The aim was to find the pressure at which the Fermi velocity of TaNbC2 (P4/mmm) reached 8.61 ×10⁵ m/s within 0.01 ×10⁵ m/s. This was determined from PBE calculations in CP2K 2026.2. Before the properties were calculated, each structure had been relaxed at the r2SCAN level. The grid of settings comprised 0, 2.5, 5 and 10 GPa only.

Starting at 10 GPa, we obtained 8.82 ×10⁵ m/s. Since the result from the extreme setting used first was too high, all remaining candidates lay on one side of it. The run with 5 GPa followed and yielded 8.72 ×10⁵ m/s. The straight line through the previous two runs crossed the target at about −0.5 GPa. At 0 GPa, the setting nearest to this, the value was 8.61 ×10⁵ m/s. The result met the target of 8.61 ×10⁵ m/s within the tolerance, so no further runs were made.